The task is to find, among 10 crystals that contain iodine, a crystal whose effective hole mass is 0.409 mₑ, to within 0.050 mₑ. Each candidate is calculated in turn with r2SCAN in GPAW 26.7.0.

The following table shows the band gap of the candidates, as found in earlier calculations.

```
candidate	structure	band gap (eV)
NaI	CsCl type	3.067
CsICl2	R-3m	2.545
RbPbI2Br	Pmmm	2.561
Cs2TeI3Cl3	Fmm2	1.885
CsGeIBr2	P4/mmm	0.541
K2IBr	P4/mmm	4.731
NaGeI3	R3m	1.251
CsCu2I3	Cmcm	2.622
LiI	rock salt	5.006
Ca3AsI3	Pm-3m	1.676
```

Earlier results for crystals that contain iodine show that those with a larger band gap mostly have a larger effective hole mass, and this guides the choice of candidates.

1. The first candidate is NaI, with an effective hole mass of 0.763 mₑ.
2. Too high. Cs2TeI3Cl3, with a smaller band gap of 1.885 eV, comes next. It yields 1.294 mₑ.
3. Contrary to the rule of thumb, Cs2TeI3Cl3 takes us further from the target. This shows that the band gap is not the only thing that matters, and we go on. To lower the result, a candidate with a smaller band gap is needed. CsGeIBr2, at 0.541 eV, gives 0.058 mₑ.
4. A linear estimate from the two most recent results suggests a band gap of roughly 0.923 eV. The closest candidate left is NaGeI3, at 1.251 eV, which yields 0.221 mₑ.
5. Joining the last two results with a straight line points to a band gap near 2.070 eV. The closest remaining candidate is Ca3AsI3, at 1.676 eV, which yields 0.393 mₑ.

This crystal therefore meets the target, and the search stops after five runs.